At which biaxial strain in the (001) plane does the mean nearest-neighbour distance of La3Al2FeO9 (P4/mmm) come to 2.0516 Å, to within 0.0006 Å? This is answered here by PBEsol calculations using VASP. The available settings are restricted to 0, +0.8, +1.6 and +2.4 %.

At 0 %, a value of 2.0406 Å is obtained. A value that is too low has been obtained up to this point. Given that stretching a crystal usually moves its atoms apart, the next run is made at +0.8 %. The result is 2.0455 Å.

A straight line through the last two runs reaches the target at about +1.80 %. The nearest available setting, +1.6 %, gives 2.0493 Å. From a straight line through the two latest points, the target is expected at about +2.08 %. A run at +2.4 %, the nearest possible setting, gives 2.0519 Å. Agreement with the target within the tolerance is reached, and the search is closed, four runs having been made.

All runs are summarised in the following table, in chronological order.

```
strain (%)  mean nearest-neighbour distance (Å)
0                                        2.0406
0.8                                      2.0455
1.6                                      2.0493
2.4                                      2.0519
```